Among 9 crystals of two elements, which reaches an elastic constant C33 of 229.7 GPa to within 20.0 GPa? Calculations with the unnamed plane-wave code at the r2SCAN level, one crystal at a time, decide it. Earlier calculations give the mean nearest-neighbour distance of each candidate:

| candidate | structure | mean nearest-neighbour distance (Å) |
|---|---|---|
| Nb2C | CdI2 type | 2.1974 |
| TaPd | P4/nmm | 2.6950 |
| V2Co | I4/mcm | 2.4011 |
| TiO2 | P4_2/mnm | 1.9479 |
| IrSn | P6/mmm | 2.7275 |
| NbN | I4_1md | 2.2194 |
| LaN | wurtzite | 2.4445 |
| TaW2 | I4/mmm | 2.7544 |
| Na2Te | P6_3/mmc | 3.1628 |

The choice is guided by earlier results for crystals of two elements: where the mean nearest-neighbour distance is larger, the elastic constant C33 is mostly lower.

The first candidate is LaN, with an elastic constant C33 of 81.2 GPa. Since the value is too low, we pick Nb2C with its smaller mean nearest-neighbour distance (2.1974 Å) and obtain 446.0 GPa. A straight line through the last two results puts the target at a mean nearest-neighbour distance of about 2.3439 Å. Closest among those left is V2Co (2.4011 Å), which gives 390.2 GPa. No untried candidate has a mean nearest-neighbour distance between 2.4011 Å and 2.4445 Å, the range indicated by the results and the search rule. The search therefore ends after three runs without a match, with LaN closest at 81.2 GPa.